To find the biaxial strain in the (010) plane at which the maximum zone-centre phonon frequency without LO shift of BN (Fmm2) comes to 1162.10 cm⁻¹ (within 10.00 cm⁻¹), I did a series of GFN1-xTB calculations with tblite. Runs are possible at 0, +1.5, +3 and +4.5 % and at no setting in between.

The first run, at +3 %, gave 1085.82 cm⁻¹. Too low, but with only one run I couldn't tell which way to move. A second run at +4.5 % gave 1008.28 cm⁻¹.

The last two runs, joined by a straight line, point to roughly +1.5 %. I used +1.5 %, the closest available, and it gave 1168.07 cm⁻¹. Since that falls inside the tolerance, no further runs were needed. In total it took three runs.